The aim was to find the biaxial strain in the (11-20) plane at which the band gap of Ge2SiN4 (R3m) reached 1.51 eV, within 0.03 eV. This was determined by calculations with optB88-vdW in SIESTA. The crystal structures had been relaxed beforehand with PBEsol. At no setting other than 0, +1.5, +3 and +4.5 % was a run possible.

A first calculation at 0 % yielded 1.90 eV. At the outermost setting, the first run had returned a value above the target. The search continued on the one remaining side with +3 %, which gave 1.50 eV. The result lay within the tolerance around the target of 1.51 eV, so no further run was made. Interpolation between the runs placed the exact value of 1.51 eV at roughly +2.92 %.